Among 11 crystals that contain scandium, we seek a formation energy of −0.887 eV/atom, within 0.100 eV/atom. Each trial is one MACE-MPA-0 calculation in MACE 0.3.16.

Start from volume per atom, known for each candidate from earlier calculations.

| candidate | structure | volume per atom (Å³) |
|---|---|---|
| SrSc2ZrO6 | P2_1/c | 15.171 |
| ScGaSi2O7 | C2 | 11.209 |
| Sc2GeTe3Se | Imm2 | 28.647 |
| ScAl2CNO | R-3m | 11.269 |
| Sc2ZrAs2S2 | Pmmm | 21.383 |
| Y3ScO6 | Cmc2_1 | 13.884 |
| Li2ScSbS4 | C2/m | 19.407 |
| Sc6TiTe2 | P-62m | 23.338 |
| KScPBr | R3m | 27.495 |
| LuScTa2O8 | P2 | 12.326 |
| Y2Sc4Al3GaIn2N12 | C2 | 11.516 |

Earlier results for crystals that contain scandium show that a larger volume per atom mostly goes with a higher formation energy. This guides the choice.

Calculating Y3ScO6 first yields a formation energy of −3.642 eV/atom. To bring the value up, we choose a larger volume per atom. Sc2GeTe3Se has 28.647 Å³ and gives −0.906 eV/atom. This is the crystal sought, found after two runs.